The target is a lattice parameter c of 12.9190 Å ± 0.0100 Å for LaAlO3 (R-3c). The pressure is varied, and each setting is evaluated with PET-OMAD-S in UPET. Calculations are available only at 0, 3, 6, 9 and 12 GPa.

At 3 GPa, the first calculation yielded 13.0622 Å. Because pressure usually shortens the lattice parameters, a result that is too high indicates on which side the next setting lies. 6 GPa was therefore run, giving 13.0006 Å. From a straight line through the last two points, the target is expected at approximately 10.0 GPa, so the nearest available setting, 9 GPa, was used next, giving 12.9428 Å. This moved towards the target without reaching it. Continuing in the same direction, 12 GPa gave 12.8889 Å. Neither 9 GPa nor 12 GPa gives a result within the tolerance of the target, although 12.9190 Å lies between the two. No further settings are available between them. The best result is 12.9428 Å, obtained with 9 GPa, and the target corresponds to about 10.3 GPa on a straight line between the two results.